For NbWSi3Ge (Cm), the volume per atom depends on pressure. Which value gives 13.880 Å³, within 0.030 Å³? r2SCAN calculations in VASP decide. Each run must use one of the listed settings. These are 0, 2, 4 and 8 GPa.

Run one is at 0 GPa. It yields 14.395 Å³. Here the result is too high. It is known that pressure lowers the volume per atom. Following this, we try 4 GPa. It yields 14.114 Å³. The linear estimate from the last two runs is 7.3 GPa. Nearest to that is 8 GPa, which gives 13.861 Å³. It meets the tolerance. In total the search took three runs.